### Matching a target formation energy within a set of crystals that contain zinc

Target: a formation energy of -0.86 eV/atom, within 0.04 eV/atom, among 11 crystals that contain zinc. Each candidate is calculated in turn with r2SCAN in VASP. The candidates, with their known mean atomic mass:

| candidate | structure | mean atomic mass (u) |
|---|---|---|
| Zn3Sn2O5 | Imm2 | 51.36 |
| ZnCdBi4O12 | Pm | 66.98 |
| Zn5PbSe6 | P3m1 | 83.99 |
| ZnAl2GeO6 | P4/mmm | 28.80 |
| Zn4CuO5 | I-4m2 | 40.51 |
| Zn2SiGeSb4 | Pc | 89.81 |
| MgZnSe2 | R3m | 61.91 |
| K4ZnAs2 | C222_1 | 53.09 |
| Zn2PHO5 | P-1 | 26.97 |
| Na4TiZn2SnSe6S2 | Cm | 57.95 |
| Zn2CdTe3 | C222_1 | 104.33 |

Among crystals that contain zinc, a higher mean atomic mass has mostly gone with a higher formation energy in earlier results. The choice is guided by this.

For Zn4CuO5, taken first, the formation energy is -1.41 eV/atom. The value lies below the target. A higher mean atomic mass is therefore sought, and ZnCdBi4O12, at 66.98 u, gives -0.94 eV/atom. Since the last value falls short of the target, a candidate with a higher mean atomic mass is chosen. Zn5PbSe6 (83.99 u) gives -0.75 eV/atom. Between 66.98 u and 83.99 u is where the mean atomic mass of the wanted crystal is expected to lie, according to the results obtained and the rule followed. No untried candidate is found there, so the search is ended without a match. Of the crystals computed, ZnCdBi4O12 came closest, at -0.94 eV/atom. In total, three runs were made.